Calculations with PBEsol, run in FLEUR, are used to locate the thickness of a film with (110) faces at which the band gap of Li2O (antifluorite) comes to 3.45 eV, with a tolerance of 0.03 eV. Relaxation of the crystal structures had been carried out with PBE before the present calculations. Calculations are available at 4.9, 8.2, 11.5 and 14.7 Å and at no other settings.

A first calculation is made at 11.5 Å and returns 3.56 eV.
The value exceeds the target, but one run alone does not reveal which way the setting should change. A second run at 8.2 Å gives 3.47 eV.
Here the result agrees with the target of 3.45 eV to within the tolerance, and the search closes after two runs.